Search over pressure for a target mean nearest-neighbour distance of CsKGe2Cl6 (P4/mmm)

The question addressed is at which pressure the mean nearest-neighbour distance of CsKGe2Cl6 (P4/mmm) reaches 2.66 Å, within 0.01 Å. This is answered by PBEsol calculations in VASP 6.6.1. For this question, results can be obtained at 0, 1.5, 3 and 6 GPa only.

A first run was made at 0 GPa, giving 2.79 Å.

The result so far is too high. Given that pressure usually brings the atoms closer together, the appropriate next setting is 3 GPa, and the value obtained with it is 2.72 Å.

A straight line through the last two runs reaches the target at about 5.6 GPa. The nearest available setting, 6 GPa, was run next and gave 2.66 Å.

As the target is reached within the tolerance, the search is stopped. Three runs were made in all.